The question here is which share of Ga replaced by Al sets the density of states near the Fermi level of GaCo (CsCl type) to 0.463 states/eV per atom, within 0.007 states/eV per atom, and we answer it with r2SCAN calculations in the unnamed code. The available settings are 0, 25, 50, 75 and 100 %, and no others.

The search begins at 100 %, where the result is 0.366 states/eV per atom. A first result below the target at the outermost setting leaves only one direction open. The search therefore turns to 50 % and finds 0.431 states/eV per atom. A linear estimate from the last two runs places the target near 25 %. We run at 25 %, the closest setting available, and obtain 0.465 states/eV per atom. The result meets the target within the tolerance, and the search stops after three runs.